### The minimum direct gap of Si2GeSnO8 (Cmm2) as a function of the biaxial strain in the (001) plane

We want to find the biaxial strain in the (001) plane at which the minimum direct gap of Si2GeSnO8 (Cmm2) reaches 3.83 eV, within 0.03 eV. To answer this, we run LAK calculations in VASP 6.6.1. We are restricted here to a fixed set of settings, namely -3, -2, -1 and 0 %.

A first run at −1 % gives a value of 3.62 eV. The result falls short of the target, and we do not yet know which way to go. So we try 0 %, where the value is 3.50 eV. By a linear estimate through the last two runs, the target lies near −2.7 %. The run at −3 %, the nearest available setting, gives 3.88 eV. The runs at −3 % and −1 % lie on either side of the target, so we try −2 % in between and obtain 3.75 eV. Between −3 % and −2 % there is no further setting to try, and the target of 3.83 eV sits between their results without either one being close enough. We therefore report −3 %, whose result of 3.88 eV is the closer one. If the value changed linearly between the two, the target would be reached at about −2.6 %.